We are looking for a crystal with an ionisation energy of 6.717 eV, within 0.090 eV, among 12 films with (100) faces. The ionisation energy of each candidate is calculated with PBE in GPAW, one by one. The structures themselves were not relaxed in these calculations. That step had been done earlier with PBEsol. We can start from earlier results, which give the following values of band gap for the candidates.

\begin{tabular}{lrrr}
\hline
candidate & crystal structure & film & band gap (eV) \\
\hline
SiGeO4(100) & Pmn2\_1 & 8.4 Å & 1.17 \\
GaInP2(100) & Pmn2\_1 & 8.0 Å & 1.76 \\
CaPbH4(100) & Pmn2\_1 & 7.2 Å & 1.06 \\
In2PN(100) & Pmn2\_1 & 7.6 Å & 0.87 \\
AlIn2As3(100) & I-4m2 & 8.4 Å & 1.03 \\
Zn2HgTe2Se(100) & Imm2 & 4.3 Å & 1.72 \\
AlGaInAs3(100) & Imm2 & 6.2 Å & 0.18 \\
NbNO(100) & I4\_1md & 5.9 Å & 1.26 \\
Ga3Sb2As(100) & I-4m2 & 8.5 Å & 0.48 \\
TiWO4(100) & Imm2 & 4.0 Å & 0.44 \\
GaInO3(100) & C2/m & 19.1 Å & 1.70 \\
Te8S(100) & C2 & 14.7 Å & 0.53 \\
\hline
\end{tabular}

Earlier results for films with (100) faces offer a useful guide: those with a larger band gap mostly have a higher ionisation energy as well.

Our first calculation, for AlGaInAs3(100), gives 4.870 eV.

The value lies below the target. A crystal with a larger band gap should help, so NbNO(100) (1.26 eV) is next, giving 6.203 eV.

The last two results, joined by a straight line, reach the target at a band gap of about 1.68 eV. Among the remaining crystals, GaInO3(100) is nearest with 1.70 eV, giving 6.712 eV.

So this is the crystal we set out to find, and it took three runs to get there.